Using r2SCAN in GPAW, we look for the strain along [100] under uniaxial stress at which WMoN2 (Pmm2) has a Fermi velocity of 5.516 ×10⁵ m/s, give or take 0.005 ×10⁵ m/s. Only the settings -1.5, -0.75, 0, +0.75 and +1.5 % can be used for runs.

The first run, at 0 %, gives 5.536 ×10⁵ m/s. This is above the target, and one run does not show which way to go, so a second run is made at +1.5 %. It gives 5.497 ×10⁵ m/s.

The linear estimate from the last two runs is about +0.77 %, so the next run is at +0.75 %, the nearest available setting. It gives 5.515 ×10⁵ m/s. This meets the target within the tolerance, and the search is complete after three runs.